This search looked for a crystal among 13 nitrogen-doped crystals whose substitution energy was 4.149 eV to within 0.300 eV. Each candidate was calculated separately with PBE in Quantum ESPRESSO 7.5. Earlier calculations had already given change in volume per atom for every candidate. These values are listed below.

| candidate | crystal structure | defect | change in volume (%) |
|---|---|---|---|
| LaBO3 | P2_1/m | N-doped, cell of 30 atoms | 0.58 |
| GeO2 | P3_121 | N-doped, cell of 27 atoms | 0.44 |
| MgZnO2 | P-6m2 | N-doped, cell of 32 atoms | 0.24 |
| SiGe2 | P3m1 | N-doped, cell of 24 atoms | −4.43 |
| Li2PdP2O7 | Imma | N-doped, cell of 24 atoms | −2.69 |
| Si2GeC | P3m1 | N-doped, cell of 32 atoms | 0.56 |
| ZrCd2O4 | spinel | N-doped, cell of 28 atoms | 0.31 |
| Y2SiGeO7 | Cm | N-doped, cell of 33 atoms | 0.63 |
| Zr3O | R-3c | N-doped, cell of 32 atoms | 0.12 |
| TaVC | P3m1 | N-doped, cell of 27 atoms | −0.43 |
| TiNb3Al2C2 | P3m1 | N-doped, cell of 32 atoms | −0.46 |
| NbC | I4/mmm | N-doped, +1.6% biaxial strain in the (001) plane, cell of 32 atoms | −0.01 |
| PbO2 | P4_2/mnm | N-doped, cell of 24 atoms | 1.14 |

In earlier results for nitrogen-doped crystals, a higher substitution energy was mostly found where the change in volume per atom was larger. This trend guided the search.

N-doped TiNb3Al2C2 was calculated first and gave −1.267 eV. To bring the value up toward the target, N-doped PbO2 was taken next for its larger change in volume per atom of 1.14 %. The result was 4.112 eV. This crystal met the tolerance, and the search ended with it. In total, two runs were made.